**Finding the biaxial strain in the (100) plane at which LuScSi2O7 (C2) reaches a set effective electron mass**

At which biaxial strain in the (100) plane does the effective electron mass of LuScSi2O7 (C2) come to 2.271 mₑ? The tolerance is 0.020 mₑ. Runs are done with optB88-vdW in VASP 6.6.1. Geometry relaxation was done separately, using PBEsol. The available settings are 0, +1.2, +2.4 and +3.6 %. No others can be run.

At 0 %, the first calculation gives 2.198 mₑ.

Run one was at an extreme setting. The value was below the target. Only one direction is left to search. +1.2 % was tried next. Result: 2.268 mₑ. This lies within the tolerance. The search ends.